Target: a work function of 2.7 eV, within 0.1 eV, among 12 films that contain silicon. Candidates are computed in turn with PBE in VASP.

Each candidate's mean nearest-neighbour distance, taken from earlier calculations:

\begin{tabular}{lrrr}
\hline
candidate & crystal structure & film & mean nearest-neighbour distance (Å) \\
\hline
Si2C(010) & C2/m & 4.8 Å & 1.74 \\
ZrPtSi(110) & half-Heusler & 6.5 Å & 2.55 \\
PdPtSi2(010) & Pmc2\_1 & 18.3 Å & 2.43 \\
PdSi(100) & Pnma & 11.1 Å & 2.43 \\
LaTiSi2(010) & Pmc2\_1 & 18.9 Å & 2.61 \\
HfVSi4(010) & Amm2 & 5.3 Å & 2.50 \\
WSiGe(010) & Cmcm & 8.1 Å & 2.59 \\
EuAl2Si2(11-20) & P-3m1 & 6.3 Å & 2.60 \\
ZrHfCo4Si4(010) & C2/m & 5.6 Å & 2.33 \\
CoNi4Si10(001) & C2/m & 8.1 Å & 2.32 \\
HfPtSi2(100) & Pmn2\_1 & 8.2 Å & 2.55 \\
CoSi2(111) & fluorite & 18.6 Å & 2.31 \\
\hline
\end{tabular}

Since a larger mean nearest-neighbour distance has mostly meant a smaller work function for films that contain silicon in earlier results, the next candidate is picked by its mean nearest-neighbour distance. First candidate: Si2C(010), with a work function of 4.6 eV. This is too high. The next candidate should have a larger mean nearest-neighbour distance. PdSi(100), at 2.43 Å, gives 4.8 eV. The result for PdSi(100) moved away from the target, against the rule of thumb, so mean nearest-neighbour distance is not all that counts. The search goes on. To come down, the next choice is LaTiSi2(010), whose mean nearest-neighbour distance of 2.61 Å is larger. It gives 2.7 eV. With this result the search has found its crystal, after three runs.